### TiTaSi4 (Amm2): the biaxial strain in the (001) plane for a given mean nearest-neighbour distance

The task is to find the biaxial strain in the (001) plane at which TiTaSi4 (Amm2) has a mean nearest-neighbour distance of 2.47 Å, within 0.01 Å. The calculations use LDA in SIESTA 5.4.2. Runs are possible only at -0.75, 0, +0.75 and +1.5 %.

The first run, at 0 %, gives 2.49 Å. So far the value is too high. It is known that stretching a crystal usually moves its atoms apart. This points to -0.75 % as the next setting. The result is 2.47 Å. This lies within the tolerance. The search ends after two runs.